We look for a crystal with a volume per atom of 22.669 Å³, give or take 0.400 Å³, among 9 crystals that contain sulfur. The volume per atom is computed for one candidate after another, with PBE in VASP 6.6.1. For every candidate, the mean atomic mass is known in advance. Here they are:

| candidate | structure | mean atomic mass (u) |
|---|---|---|
| BeSO4 | F-43m | 17.5 |
| MgZnIn4S8 | F-43m | 57.5 |
| ScBiSO2 | I4mm | 63.6 |
| NaFeP2S7 | C2 | 33.2 |
| Na6Sn2S7 | C2/c | 40.0 |
| Cd8TeSe6S | F-43m | 95.8 |
| Al5CuS8 | F-43m | 32.5 |
| GeSnSb4S8 | Cm | 66.8 |
| Cr3AlCd2S8 | R-3m | 47.4 |

Among crystals that contain sulfur, a higher mean atomic mass has mostly gone with a larger volume per atom in earlier results. We use that to guide the choice.

Our first calculation is for Al5CuS8 and gives 17.947 Å³.

Below the target. MgZnIn4S8 has a higher mean atomic mass, 57.5 u, and gives 22.599 Å³.

This is the crystal we were looking for, so the search stops here.